# The biaxial strain in the (0001) plane at which GaAlN2 (R-3m) reaches a target density

For GaAlN2 (R-3m), we search for the biaxial strain in the (0001) plane that brings the density to 6.002 g/cm³. A result within 0.020 g/cm³ counts as a match. The method is revPBE+D3, and the program is SIESTA. Only the following settings are possible for the runs: -2, -1, 0, +1 and +2 %.

We start at 0 %. The result is 5.788 g/cm³. It is known that stretching a crystal usually lowers its density. The current value is too low, so the next setting was −2 %. This run gave 5.997 g/cm³. That is close enough to the target of 6.002 g/cm³. The search stops here.